# Films with (110) faces that contain oxygen screened by band gap

Goal: a band gap of 2.7 eV, with a tolerance of 0.1 eV. Candidates: 11 films with (110) faces that contain oxygen. Method: PBE in the unnamed plane-wave code, one crystal per run. Below, the mean nearest-neighbour distance of each candidate, taken from earlier calculations.

| candidate | crystal structure | film | mean nearest-neighbour distance (Å) |
|---|---|---|---|
| HfO2(110) | P4_2/mnm | 3.5 Å | 2.056 |
| Hf3V3Se4O8(110) | – | 7 Å, Se at the surface | 2.045 |
| HfSiO4(110) | I4_1/amd | 11.7 Å | 1.726 |
| MgZnCd2S2O2(110) | Amm2 | 5.2 Å | 2.088 |
| GeO2(110) | rutile | 9.5 Å | 1.871 |
| MgZn2CdO4(110) | Amm2 | 7.7 Å | 1.939 |
| LuVO4(110) | I4_1/amd | 7.5 Å | 1.807 |
| V2Cd2O7(110) | C2/m | 11.1 Å | 1.815 |
| Mg2As2O7(110) | C2/m | 5.2 Å | 1.761 |
| HfVO4(110) | I4_1md | 9.5 Å | 1.887 |
| Ba2ZnMoO6(110) | Fm-3m | 5.8 Å | 2.065 |

For films with (110) faces that contain oxygen, a larger mean nearest-neighbour distance has mostly come with a smaller band gap in earlier results, and the choice uses this.

1. Starting with HfVO4(110) gives 0.0 eV.
2. Too low. A crystal with a smaller mean nearest-neighbour distance comes next: HfSiO4(110), at 1.726 Å. It gives 4.5 eV.
3. The last two points suggest, on a straight line, a mean nearest-neighbour distance of about 1.790 Å. With 1.807 Å, LuVO4(110) is the closest remaining choice, giving 2.6 eV.

With this result, the crystal sought is identified.